The strain along [100] under uniaxial stress is varied until the minimum direct gap of Si3GeO8 (P2/m) comes to 3.47 eV, within 0.01 eV. The runs use PBE in PySCF. The available settings are -3.6, -2.4, -1.2 and 0 %, and no others can be run.

Starting at 0 %, the calculation gives 3.24 eV. The first result, from a setting at the edge of the range, falls short of the target. What is left lies on one side of that setting. The run with -2.4 % follows, and its result is 3.37 eV.

A linear estimate from the last two runs points to about -4.2 %. The closest setting on offer is -3.6 %. It gives 3.46 eV. This is within the tolerance. The search is complete.